**Candidates for a given band gap among crystals that contain cadmium**

It is to be found which of 12 crystals that contain cadmium reaches a band gap of 0.84 eV to within 0.10 eV. For this, PBE calculations in GPAW are run on one candidate at a time. The following table lists the mean nearest-neighbour distance of the candidates, taken from earlier calculations.

```
candidate	structure	mean nearest-neighbour distance (Å)
Cd3TeSe2	Immm	2.851
Cd3Pd	Cu3Au type	3.000
MgCdTeS	P3m1	2.575
Mg2Cd2Te2SeS	Pmm2	2.631
MgTi2CdO6	R3	1.923
CdPdPtSb	P3m1	2.744
Zn3CdTe4	P3m1	2.692
ZnCdSeS	I2_12_12_1	2.456
Zn3CdTe4	Amm2	2.693
Ti2CdHg	Heusler	2.902
Ca3CdF8	Cmmm	2.382
Cd3Br4F2	I4/mmm	2.444
```

For crystals that contain cadmium, it is known from earlier results that a larger mean nearest-neighbour distance mostly goes with a smaller band gap. Candidates are chosen with this in mind. A first calculation was made for Cd3TeSe2, giving 0.00 eV. To bring the result up, a candidate with a smaller mean nearest-neighbour distance is needed. The next calculation is for Zn3CdTe4 (Amm2), with a mean nearest-neighbour distance of 2.693 Å, and gives 0.83 eV. This crystal is therefore taken to be the one sought, and the search is concluded after two runs.